## Identification of a crystal with a specified maximum zone-centre phonon frequency without LO shift among crystals of space group C2/m

For 11 crystals of space group C2/m, the task is to find one whose maximum zone-centre phonon frequency without LO shift equals 84 cm⁻¹ within 20 cm⁻¹, by calculating the maximum zone-centre phonon frequency without LO shift of single candidates in the unnamed plane-wave code with LDA. The following values of mean nearest-neighbour distance were taken from earlier calculations on the candidates.

| candidate | mean nearest-neighbour distance (Å) |
|---|---|
| Ca2HfSnO6 | 2.0896 |
| CsK4 | 4.3451 |
| Li2TaSbO6 | 1.9821 |
| Ga3InCu4O8 | 1.8605 |
| HfCd2SnO6 | 2.0630 |
| Ti6C5N | 2.1189 |
| WSiGe2O8 | 1.8353 |
| SiGe2SnO8 | 1.8285 |
| FeCo2Pt | 2.4744 |
| SiGe3 | 2.3906 |
| Ti4VCrC4 | 2.0390 |

In earlier results for crystals of space group C2/m, the mean nearest-neighbour distance and the maximum zone-centre phonon frequency without LO shift mostly move in opposite directions: a larger mean nearest-neighbour distance goes with a lower maximum zone-centre phonon frequency without LO shift. This trend is used in selecting the next candidate. Ga3InCu4O8 was calculated first and yielded 764 cm⁻¹. To bring the value down, the search moved to a larger mean nearest-neighbour distance: CsK4, with 4.3451 Å, gave 76 cm⁻¹. The search concludes with CsK4, for which 76 cm⁻¹ is obtained, within tolerance of the target.